### Volume per atom of Co2NiRh (Pmm2) as a function of biaxial strain in the (001) plane

Target: a volume per atom of 11.573 Å³ (within 0.020 Å³) for Co2NiRh (Pmm2). The biaxial strain in the (001) plane is varied and each setting is calculated with PBEsol in VASP. The answer is limited to the computed settings, which are -0.75, 0, +0.75 and +1.5 %.

First run: 0 %, giving 11.358 Å³.

The current result is too low, and stretching a crystal usually gives it more volume. The search therefore moves to +0.75 %. This gives 11.462 Å³.

Drawing a straight line through the last two runs puts the target near +1.55 %. The closest available setting is +1.5 %, which gives 11.569 Å³.

This value is close enough to 11.573 Å³, so no further runs are needed. Total: three runs.